The aim is to find the pressure at which BaSnO3 (cubic perovskite) has a density of 7.393 g/cm³ to within 0.040 g/cm³, using PBEsol in VASP 6.6.1. Calculations can only be run at the following settings: 0, 5, 10 and 20 GPa.

A first calculation at 10 GPa yields 7.620 g/cm³. Because pressure raises the density, a result that is too high calls for a move towards 0 GPa. That run gives 7.194 g/cm³. From the last two runs, a linear estimate gives roughly 4.7 GPa. The run at 5 GPa, the closest available, yields 7.418 g/cm³. That meets the tolerance, and the search finishes after three runs.